**Target minimum direct gap among crystals of space group I-4**

The search covers 13 crystals of space group I-4, with a target minimum direct gap of 4.3 eV and a tolerance of 0.1 eV. The minimum direct gap of one candidate at a time is calculated with PBE in VASP 6.6.1. For each candidate, the mean nearest-neighbour distance from previous calculations is given in the table below.

| candidate | mean nearest-neighbour distance (Å) |
|---|---|
| NaLiB2O4 | 1.66 |
| Si9Sn | 2.39 |
| Si9C | 2.14 |
| Al2CdTe4 | 2.69 |
| ZrHfSiGeS8 | 2.29 |
| In2CdTe4 | 2.85 |
| Al4As3PO16 | 1.68 |
| LiAlSn2P4 | 2.44 |
| BaCaTiSnO6 | 2.13 |
| AlGaAg2Te4 | 2.70 |
| Zr5SiN8 | 1.94 |
| Ga2CdTe4 | 2.70 |
| Ag2SnPbSe4 | 2.67 |

In earlier results for crystals of space group I-4, the minimum direct gap is mostly smaller when the mean nearest-neighbour distance is larger. This relation is used to select the next candidate.

First, AlGaAg2Te4 is calculated. Its minimum direct gap is 0.6 eV. The value lies below the target, so Zr5SiN8, whose mean nearest-neighbour distance is smaller at 1.94 Å, is calculated next. It gives 1.6 eV. This is below the target, so the next candidate has a smaller mean nearest-neighbour distance: NaLiB2O4, with a mean nearest-neighbour distance of 1.66 Å. It gives 6.7 eV. A straight line through the last two results puts the target at a mean nearest-neighbour distance of about 1.79 Å. Of the remaining candidates, Al4As3PO16 comes nearest (1.68 Å) and gives 4.3 eV. The search ends here, since this crystal meets the target within the tolerance.